### Selection among crystals that contain arsenic by estimated Vickers hardness

Which of 13 crystals that contain arsenic has an estimated Vickers hardness of 3.9 GPa within 0.1 GPa? Candidates are calculated one at a time with PET-OMat-S+D3(BJ) in UPET. Bulk modulus for each candidate, from earlier calculations:

\begin{tabular}{lrr}
\hline
candidate & structure & bulk modulus (GPa) \\
\hline
AlGa2Sb2As & Imm2 & 56.1 \\
InAs & zinc blende & 54.0 \\
Al3In3As2P4 & Cm & 71.1 \\
AlGa4InAs6 & R3 & 63.8 \\
Ga4InAs4P & I-4 & 64.8 \\
Al5Ga3Sb7As & P1 & 54.3 \\
Al2Ga4Sb3As3 & P3m1 & 58.6 \\
Al4AsP3 & P-43m & 84.3 \\
Al3As2P & P6\_3mc & 77.8 \\
Ga4InSbAs4 & R3m & 58.8 \\
Al2In4As3P3 & Cm & 64.5 \\
Al3In3As5P & P3m1 & 63.6 \\
AlGaInAs3 & P1 & 63.8 \\
\hline
\end{tabular}

Earlier results for crystals that contain arsenic show that a higher bulk modulus mostly goes with a higher estimated Vickers hardness. This guides the choice among crystals that contain arsenic.

1. First run: AlGaInAs3, giving 4.9 GPa.
2. Since the value exceeds the target, InAs is chosen next for its lower bulk modulus of 54.0 GPa. Result: 3.9 GPa.

This crystal is the one sought. The search is complete.